Picking one of the crystals that contain gallium by its band gap

There are 10 crystals that contain gallium to choose from. The target is a band gap of 1.902 eV, with a tolerance of 0.080 eV. The candidates are calculated one after another with HSE06+D3(BJ) in VASP. The crystal structures had been relaxed with PBEsol before these calculations. The following table gives the mean atomic mass of each candidate, which is already known.

| candidate | structure | mean atomic mass (u) |
|---|---|---|
| AlGa3As2P2 | R3m | 56.0 |
| Ga2AsP | R3m | 61.3 |
| GaSb2AsP2 | P3m1 | 75.0 |
| Al2Ga2InAs5 | I-4m2 | 68.3 |
| GaInSbP | R3m | 84.3 |
| AlGa5As6 | P3m1 | 68.8 |
| Cs2LiGaH6 | P-3m1 | 34.9 |
| Ga2SbP | P-4m2 | 73.0 |
| Al2Ga2CdHgTe8 | C2 | 109.1 |
| Ga2SbN | P3m1 | 68.8 |

Among crystals that contain gallium, a higher mean atomic mass mostly goes with a smaller band gap. This is known from earlier results. It helps us choose the next candidate. The search begins with AlGa3As2P2. Its band gap is 2.048 eV. This result is too high. So the next candidate should have a higher mean atomic mass. I chose Al2Ga2InAs5, with a mean atomic mass of 68.3 u. It gives 1.495 eV. From the last two results, a straight line points to a mean atomic mass near 59.2 u. Among those left, Ga2AsP has the closest value, 61.3 u. The calculation gives 1.907 eV. The target of 1.902 eV is met within the tolerance. The search over crystals took three runs.